The task was to find, among 16 crystals that contain oxygen, one whose band gap was 2.688 eV within 0.200 eV. Candidates were calculated one at a time with HSE06@PBE in GPAW 26.7.0. Structural relaxation had been done separately, with PBE.

For guidance, the mean atomic mass was already available for every candidate, as listed.

```
candidate        structure  mean atomic mass (u)
Hg3WPb3Sb2O14         P321                  81.5
ZnO            zinc blende                  40.7
HfTeH2O6               R-3                  40.4
CaYGaO4               I4mm                  37.5
KLiSO4                P6_3                  20.3
Mg2ZnCdO4             P4mm                  36.3
NaNb2HO6                R3                  30.6
Sn4BiSb3O14           R-3m                  57.9
NaNbBi2O6             P4mm                  63.0
Ge3SnO8               Cmmm                  38.7
LuAlSi2O7             C2/m                  33.6
NaAlGaAgO4           P-3m1                  36.4
CO2                 Pna2_1                  14.7
Ba2SrCaZr4O12       I4/mmm                  48.0
AlInO3                  Cm                  38.0
Zn2SeO                Cmmm                  56.4
```

We relied on a trend seen earlier for crystals that contain oxygen, where those with a higher mean atomic mass mostly had a smaller band gap.

The first candidate was Ba2SrCaZr4O12, with a band gap of 5.063 eV. Too high: the next choice was NaNbBi2O6, whose mean atomic mass was higher at 63.0 u. The result was 2.583 eV. With this result the crystal was identified, and the search was complete.